Finding the biaxial strain in the (001) plane that gives ZrHf3O8 (Amm2) a target minimum direct gap

We determine the biaxial strain in the (001) plane at which ZrHf3O8 (Amm2) has a minimum direct gap of 4.91 eV. The tolerance is 0.03 eV. Calculations use r2SCAN as implemented in the unnamed plane-wave code. Calculations are available only at 0, +1, +2 and +3 %.

The first run, at 0 %, gives 5.06 eV. The opening run, at an extreme setting, returns too high a value. This leaves settings on one side only. With +1 %, the result is 4.90 eV. With this result inside the tolerance, the search stops.